The maximum zone-centre phonon frequency without LO shift of MoSe2 (P6_3/mmc) is to reach 339.4 cm⁻¹, within 0.6 cm⁻¹, by a suitable choice of biaxial strain in the (11-20) plane. Calculations with MACE-MPA-0+D3(BJ) in MACE find it. Only the settings -3, -1.5, 0, +1.5 and +3 % can be used for runs.

The first run, at 0 %, gives 336.6 cm⁻¹. One run below the target fixes no direction, so a second is made at +1.5 %, giving 333.3 cm⁻¹.

Drawing a straight line through the last two points puts the target near -1.3 %. We run the nearest setting, -1.5 %, and get 339.3 cm⁻¹. Close enough to 339.4 cm⁻¹, within the tolerance. Done.

The table below collects each run in turn, from first to last.

```
strain (%)  max. phonon at Γ, no LO shift (cm⁻¹)
0                                          336.6
1.5                                        333.3
-1.5                                       339.3
```